We search for the thickness of a film with (10-10) faces that brings the density of states near the Fermi level of Ta2C (CdI2 type) to 0.903 states/eV per atom within 0.020 states/eV per atom, using r2SCAN in VASP. The setup permits calculations at 5.4, 8, 10.7 and 13.4 Å and at no other settings.

The search begins at 13.4 Å, which gives 0.559 states/eV per atom. The first run takes the outermost setting and undershoots the target. With settings available on one side only, 10.7 Å comes next and produces 0.568 states/eV per atom. The step helps but does not reach the target. The next run, at 8 Å, gives 0.757 states/eV per atom. The last step goes the right way but not far enough, so the next run moves on to 5.4 Å. It gives 0.891 states/eV per atom. That result meets the tolerance, and the search ends after four runs.